Using SIESTA 5.4.2 with optB88-vdW, I determine which of 17 crystals that contain zinc has a density of 6.808 g/cm³, to within 0.100 g/cm³, by calculating one candidate after another.

For every candidate I already have the mean atomic mass:

| candidate | mean atomic mass (u) |
|---|---|
| TiZn3 (Cu3Au type) | 61.00 |
| MgZnO2 (I4_1/amd) | 30.42 |
| ZnCdO2 (P-4m2) | 52.45 |
| MgZnHF3 (Cmcm) | 24.61 |
| ZnGe2SnO5 (P3m1) | 45.48 |
| ZrZn2 (cubic Laves) | 73.99 |
| Zn2GaCuTe4 (I-42m) | 96.80 |
| ZnCdO2 (I4_1/amd) | 52.45 |
| Zn3SeS2 (P3m1) | 56.54 |
| MgZnO2 (Pmmn) | 30.42 |
| Zn2CdGeO4 (Pm) | 47.47 |
| LiZn (Fd-3m) | 36.16 |
| MgV2ZnF10 (C2) | 27.25 |
| Zn3SnO (Pm-3m) | 66.17 |
| ZnO (P4_2/mmc) | 40.69 |
| MgZnO2 (P4/mmm) | 30.42 |
| ZnBeO2 (P3m1) | 26.60 |

I guide the choice by a trend seen in earlier results for crystals that contain zinc: those with a higher mean atomic mass mostly have a higher density.

My first calculation is for ZnGe2SnO5. It gives 5.069 g/cm³.

Since the result falls short of the target, I choose ZrZn2, with a higher mean atomic mass of 73.99 u. It yields 7.497 g/cm³.

A straight line through the last two results puts the target at a mean atomic mass of about 65.90 u. Among the remaining candidates, Zn3SnO comes nearest (66.17 u). It gives 6.851 g/cm³.

That matches the target of 6.808 g/cm³ within the tolerance, and I stop after three runs.